The volume per atom of GaInP2 (P-4m2) depends on the biaxial strain in the (001) plane. The setting at which it reaches 22.191 Å³, within 0.050 Å³, is located here by calculations with PBEsol in Quantum ESPRESSO 7.5. Only the settings -2, -1, 0, +1 and +2 % are accessible to calculation.

The search begins at +1 %, where the value obtained is 22.884 Å³. At this stage the result is too high. It is known that stretching a crystal usually gives it more volume, and the search therefore moves to −1 %, where the value is 22.431 Å³. A linear estimate from the last two results places the target near −2.1 %. The run is therefore made at −2 %, the closest setting available, and yields 22.192 Å³. The deviation from the target is within the tolerance, and the search ends here.